Task: find the pressure at which the density of states near the Fermi level of TaNb2P3 (I4/mmm) reaches 0.719 states/eV per atom, within 0.005 states/eV per atom. Calculations with PBE in VASP 6.6.1 answer this. All structures had been relaxed with PBEsol before these calculations. The answer must come from runs at 0, 4, 8 and 12 GPa, since these are the only settings that can be computed.

Run 1 is at 0 GPa: 0.768 states/eV per atom. The first run already used a setting at the end of the range, and its value came out too high. That leaves only the settings on one side of it, so the next run uses 8 GPa. It gives 0.705 states/eV per atom. The runs at 0 GPa and 8 GPa bracket the target. At 4 GPa, between them, the result is 0.732 states/eV per atom. Look at 4 GPa and 8 GPa. No other setting lies between them. The target of 0.719 states/eV per atom falls between their results. But both results miss the tolerance. So the search ends with 4 GPa as the closest, at 0.732 states/eV per atom. Drawing a straight line between the two results gives about 5.9 GPa.